Target: a band gap of 5.46 eV for Li2SiO3 (Cmc2_1), within 0.01 eV. Setting varied: biaxial strain in the (001) plane. Method: LDA in GPAW 26.7.0. Keep in mind that the geometries come from an earlier relaxation with r2SCAN. Only the settings -3.6, -2.4, -1.2 and 0 % can be used here, so any value in between has to be judged from these runs.

We start at 0 %. This gives 5.27 eV. Starting from an extreme setting, the first result was too low. Settings on that side are exhausted by definition, so we move inward to −1.2 %. The result there is 5.37 eV.

A linear estimate from the last two runs puts the target near −2.3 %. We run at −2.4 %, the closest available setting, and get 5.46 eV. That meets the target within the tolerance, which ends the search after three runs.